At which strain along [001] under uniaxial stress does the uniaxial stress of NaBr (rock salt) reach 0.55 GPa, within 0.07 GPa? MACE-MPA-0 calculations in MACE are used to find out. Calculations are available only at -2, -1, +1 and +2 %.

At -1 %, the first calculation yields -0.37 GPa. The search moves to +1 %, because the value is too low and more stretching needs more tensile stress. The result there is 0.32 GPa. The last two runs, joined by a straight line, point to about +1.7 %. At +2 %, the nearest setting available, the result is 0.59 GPa. With the result this close to 0.55 GPa, within the tolerance, no further runs are needed. The search took three runs.

The table gives every run in the order of execution.

```
strain (%),uniaxial stress (GPa)
-1,-0.37
1,0.32
2,0.59
```